We ask at which biaxial strain in the (0001) plane the density of GaSe (R3m) reaches 5.02 g/cm³, within 0.01 g/cm³, and answer with PBE+D3(BJ) calculations in VASP. Runs are available at -2, -1, 0, +1 and +2 % and at no other setting, so the answer must be one of these.

Our first setting is 0 %. It gives 5.06 g/cm³. The value so far is too high. Since stretching a crystal usually lowers its density, we move to +2 %, which gives 4.92 g/cm³. A linear estimate from the last two runs points to about +0.6 %. We run at +1 %, the closest setting we have, and get 4.99 g/cm³. Settings 0 % and +1 % are neighbours, and their results bracket 5.02 g/cm³. Neither result is close enough. We report +1 % as the closest, at 4.99 g/cm³, and a linear interpolation puts the target near +0.6 %.